# Search for the biaxial strain in the (100) plane at which SiGe3 (P-4m2) reaches a set band gap

The question is at which biaxial strain in the (100) plane the band gap of SiGe3 (P-4m2) reaches 0.39 eV, within 0.02 eV. I answer it with LDA calculations in CP2K. My calculations are restricted to the settings -3, -2, -1 and 0 %, so I cannot evaluate any value in between.

The first run, at -1 %, gives 0.33 eV.

The value is too low, but I do not yet know the direction. At -2 %, I obtain 0.15 eV.

The last step went the wrong way, so I go to 0 %, on the other side. It gives 0.40 eV.

That meets the target of 0.39 eV within the tolerance, and the search ends after three runs.

Interpolating between the runs, I would expect exactly 0.39 eV at about -0.14 %.